This search uses PBE in CP2K to find out at which strain along [010] under uniaxial stress the band gap of YAlGaN3 (P2_1) comes to 2.61 eV, within 0.01 eV. Runs can be done only at 0, +0.8, +1.6 and +2.4 %, and at no other settings.

We start at 0 %, which gives 2.49 eV.

Run one used an extreme setting, and its value was too low. That leaves settings on one side only, and +1.6 % comes next, giving 2.60 eV.

This result is within tolerance, and the search is done.